## Setting the minimum direct gap of LiAlO2 (R-3m) by means of the pressure

The question here is at which pressure the minimum direct gap of LiAlO2 (R-3m) reaches 6.58 eV, within 0.01 eV. I answered it with PBEsol calculations in Quantum ESPRESSO 7.5. Only a fixed set of settings could be run, namely 0, 1.5, 3 and 4.5 GPa.

The starting point was 3 GPa, where the value came out as 6.68 eV.

The value was too high. Since one run alone does not indicate the direction, a second run followed at 4.5 GPa, giving 6.77 eV.

From a straight line through the previous two runs, I estimated about 1.3 GPa. The nearest setting available was 1.5 GPa, where the value came out as 6.57 eV.

This falls within the tolerance, and the search was complete.

The complete sequence of runs is given below.

| pressure (GPa) | minimum direct gap (eV) |
|---|---|
| 3 | 6.68 |
| 4.5 | 6.77 |
| 1.5 | 6.57 |